# A wanted band gap within a set of films with (11-20) faces that contain oxygen

Which of these 9 films with (11-20) faces that contain oxygen has a band gap of 3.28 eV, within 0.10 eV? We calculate the band gap with r2SCAN in VASP 6.6.1, one candidate at a time.

From earlier calculations we already know the mean nearest-neighbour distance of every candidate. These values are collected in the following table.

| candidate | crystal structure | film | mean nearest-neighbour distance (Å) |
|---|---|---|---|
| LiTaO2(11-20) | P6_3/mmc | 7.2 Å | 1.98 |
| LaCuO2(11-20) | R-3m | 3.8 Å | 1.90 |
| NaLaO2(11-20) | R-3m | 7.2 Å | 2.27 |
| Al2CO(11-20) | P-6m2 | 3.5 Å | 1.89 |
| KClO3(11-20) | R3m | 11.4 Å | 1.75 |
| LiNbO3(11-20) | R3c | 7.7 Å | 1.88 |
| LaLuO3(11-20) | P3m1 | 7.5 Å | 2.19 |
| GaSiO3(11-20) | P-31m | 7.0 Å | 1.75 |
| Cs2O(11-20) | R-3m | 6.2 Å | 2.66 |

The search is guided by a trend seen in earlier results for films with (11-20) faces that contain oxygen, where a larger mean nearest-neighbour distance mostly goes with a smaller band gap.

We start with Al2CO(11-20). Its band gap is 2.55 eV.

To bring the result up, we pick a crystal with a smaller mean nearest-neighbour distance, namely KClO3(11-20) at 1.75 Å. The calculation gives 5.86 eV.

The linear estimate gives a mean nearest-neighbour distance of about 1.86 Å. The nearest candidate left is LiNbO3(11-20), whose mean nearest-neighbour distance is 1.88 Å, and its result is 3.30 eV.

That is within the tolerance, so this crystal is the one we wanted.